## Search for the strain along [110] under uniaxial stress that gives Sr2MoO4 (I4/mmm) the wanted volume per atom

At which strain along [110] under uniaxial stress does the volume per atom of Sr2MoO4 (I4/mmm) reach 13.901 Å³, within 0.010 Å³? This was determined with PET-MAD-S 1.6 calculations in UPET. Only the settings -2.4, -1.2, 0, +1.2 and +2.4 % were accessible in the calculations.

Starting at 0 %, the calculation yields 14.004 Å³.

The value obtained so far is too high. Since stretching a crystal usually gives it more volume, the next run uses -2.4 %, which gives 13.900 Å³.

With this value inside the tolerance, the search is complete.

Between the runs, interpolation gives about -2.38 % as the setting for exactly 13.901 Å³.